Search for the shear strain between [0001] and [11-20] that gives CdSe (wurtzite) the wanted minimum direct gap

Calculations with HSE06 (unnamed code) were used to establish which shear strain between [0001] and [11-20] brings the minimum direct gap of CdSe (wurtzite) to 1.436 eV, with a tolerance of 0.009 eV. Only the settings 0, +2.25, +4.5 and +6.75 % were accessible in the calculations.

The first run, at 0 %, gives 1.530 eV. Here the opening run sat at a limit of the range and came out too high. The search therefore turns to the remaining side, where +4.5 % gives 1.460 eV. Next, +6.75 % is chosen as the available setting nearest to +6.0 %, where a straight line through the last two results meets the target. It gives 1.414 eV. The settings +4.5 % and +6.75 % are neighbours among those available, and the target of 1.436 eV lies between their results. Neither result is within the tolerance, however. The closer of the two is +6.75 %, with 1.414 eV, and a straight line between the two results reaches 1.436 eV at about +5.7 %.